Aim: find the biaxial strain in the (11-20) plane at which Mg2TeS (P3m1) has a volume per atom of 27.20 Å³ (tolerance 0.05 Å³). Method: PBEsol, run in GPAW 26.7.0. We are restricted to -2, -1, 0, +1 and +2 %. Any other setting cannot be run.

Starting at 0 % gives 27.48 Å³. -2 % next, because the value is too high and stretching a crystal usually gives it more volume. Result: 26.99 Å³. A straight line through the last two runs reaches the target at about -1.1 %. Nearest available setting is -1 %, which gives 27.22 Å³. Inside the tolerance, so search finished. Total: three runs.